Finding the biaxial strain in the (0001) plane that gives Sb2Te2Se (R3m) a chosen minimum direct gap

This search looks for the biaxial strain in the (0001) plane at which the minimum direct gap of Sb2Te2Se (R3m) equals 0.23 eV, to within 0.01 eV. All runs are done with LDA in Quantum ESPRESSO. Before these calculations, the structures had been relaxed with PBE+D3(BJ). A run can be set up at -1.6, -0.8, 0 and +0.8 %, but not at any other setting.

The first run, at -1.6 %, gives 0.26 eV. The first run used a setting at one end of the range, and its result was too high. Only settings on one side of it remain. The next run uses 0 % and gives 0.20 eV. Drawing a straight line through the last two results puts the target near -0.80 %. The next run is at -0.8 %, the nearest setting available, and gives 0.23 eV. That meets the target within the tolerance, so the search finishes with three runs.

For reference, the runs described so far are listed below in their original order.

| strain (%) | minimum direct gap (eV) |
|---|---|
| -1.6 | 0.26 |
| 0 | 0.20 |
| -0.8 | 0.23 |